Calculations with PBEsol, run in Quantum ESPRESSO, are used here to find which of 11 crystals that contain titanium has a formation energy of -1.62 eV/atom, within a tolerance of 0.10 eV/atom, testing one candidate at a time. Previous calculations have established the volume per atom of every candidate. These values are collected in the following table.

| candidate | volume per atom (Å³) |
|---|---|
| ZrTi2N3 (Immm) | 10.2 |
| Ti3VSi8 (Pmm2) | 13.6 |
| PbTiO3 (I4/mcm) | 12.0 |
| Hf4Ti4C5 (C2/m) | 13.5 |
| Zr2Ti2CN3 (R3m) | 10.8 |
| TiNbCu2 (P4mm) | 14.2 |
| HfTiN2 (Pmmn) | 10.4 |
| TiWC (I-4m2) | 12.6 |
| La2ScTiO6 (P4/mmm) | 12.5 |
| Zr3TiO8 (I-42m) | 10.9 |
| TiSi (NiAs type) | 16.4 |

Earlier results for crystals that contain titanium show that those with a larger volume per atom mostly have a higher formation energy as well. This trend guides the choice among the candidates.

We start with TiWC. Its formation energy is -0.42 eV/atom. Too high, so we move to a smaller volume per atom. The choice is Zr2Ti2CN3, whose volume per atom is 10.8 Å³, and its result is -1.68 eV/atom. This result is within the tolerance, and so this crystal is the answer to the search.